A search over share of In replaced by B for a chosen lattice parameter a of InAs (zinc blende)

Calculations with PBEsol in the unnamed code were used to determine at which share of In replaced by B the lattice parameter a of InAs (zinc blende) came to 6.0260 Å, within 0.0080 Å. The calculations were restricted to the settings 0, 3.7, 6.25 and 12.5 %, and no other values were accessible.

The search began at 3.7 %, which gave 6.0409 Å. Too high a value had been obtained, and with only one run the direction was unclear. At 0 %, the second run gave 6.0876 Å. The change had been in the wrong direction, so 6.25 %, on the opposite side, was tried next and gave 6.0000 Å. No setting met the tolerance. The neighbouring settings 3.7 % and 6.25 % bracketed the target of 6.0260 Å, and the nearer result came from 3.7 %, at 6.0409 Å. Linear interpolation between them placed the target at about 4.6 %.

The runs were recorded as follows, listed in the order of execution.

```
share replaced (%)	a (Å)
3.7	6.0409
0	6.0876
6.25	6.0000
```